The aim is to find the biaxial strain in the (001) plane at which the minimum direct gap of ScOF (P2_1/c) comes to 4.54 eV, within 0.01 eV. Calculations with optB86b-vdW in VASP 6.6.1 are used for this. The structures used were those relaxed previously with r2SCAN, a separate method. Runs may be made at -1, 0, +1 and +2 %. No other settings are possible.

Starting at 0 %, the result is 4.62 eV. Too high. With one run only, the direction is unclear, and a second run at +1 % is made. It yields 4.53 eV.

The target is 4.54 eV, and this result falls within the tolerance. The search ends after two runs. For exactly 4.54 eV, interpolation between the runs gives a setting of about +0.89 %.